At which pressure does NiPtAsI (P3m1) reach a volume per atom of 20.063 Å³, within 0.090 Å³? PBE calculations in VASP 6.6.1 answer this. Only the settings 0, 2, 4, 6 and 8 GPa are available for runs.

At 4 GPa: 19.127 Å³.

The current value is too low. As pressure lowers the volume per atom, 2 GPa is the setting to try next. It gives 19.564 Å³.

The last two runs, joined by a straight line, point to about -0.3 GPa. At 0 GPa, the closest available, the result is 20.088 Å³.

The target of 20.063 Å³ is met within the tolerance, and the search stops here.